This search looked for the biaxial strain in the (100) plane that brought the volume per atom of Ta2AsP (Imm2) to 16.41 Å³, with a tolerance of 0.02 Å³, using PBEsol in VASP. Only the settings -0.8, 0, +0.8 and +1.6 % were available for the runs.

The search began at 0 %, which gave 16.26 Å³. Because stretching a crystal usually gives it more volume, a result that was too low indicated which side to search next. The workflow ran +1.6 % and obtained 16.57 Å³.

Following a straight line through the last two points, the target was expected at about +0.77 %. The next run, at +0.8 %, gave 16.41 Å³. The tolerance was met at this point, and the search ended.